Using VASP with r2SCAN, we look for the pressure at which the minimum direct gap of MgZn2O3 (Imm2) comes to 2.13 eV, to within 0.01 eV. Runs are possible only at 0, 5, 10, 15 and 20 GPa.

The search begins at 0 GPa, with a result of 1.98 eV. Starting from an extreme setting gave a value that was too low. That leaves settings on one side only, and 5 GPa comes next, with a result of 2.06 eV. A straight line through the last two runs reaches the target at about 9.4 GPa. The nearest available setting, 10 GPa, gives 2.13 eV. This falls within the tolerance, so the search for 2.13 eV ends with three runs.